**Screening films that contain yttrium for a wanted electron affinity**

Search over 12 films that contain yttrium for an electron affinity of 2.561 eV within 0.090 eV. Method: PBEsol in SIESTA 5.4.2, one candidate per run.

Known band gaps of the candidates, from earlier calculations:

| candidate | crystal structure | film | band gap (eV) |
|---|---|---|---|
| YScIn2N4(010) | C2/m | 6.7 Å | 0.306 |
| Y2AlGaN4(010) | Cm | 3.5 Å | 2.120 |
| Y2SeC(11-20) | R-3m | 3.7 Å | 1.423 |
| YTeF(11-20) | R-3m | 6.1 Å | 1.038 |
| KYS2(11-20) | R-3m | 8.1 Å | 2.391 |
| La2LuYO6(11-20) | P3m1 | 5.6 Å | 2.934 |
| YClO(100) | P4/nmm | 3.9 Å | 5.227 |
| Y3Si2I(11-20) | P-3m1 | 4.1 Å | 0.378 |
| YAlO3(11-20) | P3m1 | 9.9 Å | 3.393 |
| YScInN3(010) | Imm2 | 9.4 Å | 1.167 |
| YSc2InN4(010) | C2/m | 8.2 Å | 0.686 |
| BaLaYHfO6(001) | – | 9 Å, Y at the surface | 3.594 |

In earlier results for films that contain yttrium, band gaps and electron affinities mostly move in opposite directions, a larger band gap going with a smaller electron affinity. This guides the choice.

1. The first candidate is KYS2(11-20), with an electron affinity of 2.027 eV.
2. Too low, hence Y2SeC(11-20), with band gap 1.423 eV, which is smaller. It gives 1.774 eV.
3. Against the rule of thumb, Y2SeC(11-20) lands further from the target. Band gap alone does not decide, and the search goes on. To bring the value up, the next candidate has a smaller band gap: YScIn2N4(010) (0.306 eV). It returns 3.559 eV.
4. Linear estimate from the last two results: band gap about 0.931 eV. Closest remaining: YTeF(11-20) at 1.038 eV, result 3.224 eV.
5. Too high, hence YScInN3(010), with band gap 1.167 eV, which is larger. It gives 2.567 eV.

So this crystal is the one sought.